This search looks for the biaxial strain in the (0001) plane at which Li2MnF6 (P-3m1) has a volume per atom of 9.85 Å³, within 0.03 Å³. Each run uses PBEsol in VASP. Runs are available only at -2, -1, 0, +1 and +2 %.

At 0 %, the first run gives 10.14 Å³. The last result was too high. The next setting was chosen on the side indicated by a known effect. That effect is that stretching a crystal usually gives it more volume. With -1 %, the value is 10.00 Å³. A straight line through the last two results meets the target near -2.1 %. The run at -2 % gives 9.87 Å³. No further runs are needed. The tolerance is met.